The target is an in-plane stress of 2.1 GPa for SiGe (Pmma), with a tolerance of 0.4 GPa. The biaxial strain in the (100) plane is varied between runs, each calculated with PBE in GPAW 26.7.0. At settings other than -2.4, -1.2, +1.2 and +2.4 %, no runs could be done.

The first run, at +2.4 %, gives 3.9 GPa.

It is known that more stretching needs more tensile stress. With the current value too high, the search therefore moves to +1.2 %, where the result is 2.0 GPa.

This result is close enough to the target of 2.1 GPa, so the search stops here, after two runs in total.

Interpolation between the runs places a value of exactly 2.1 GPa at about +1.26 %.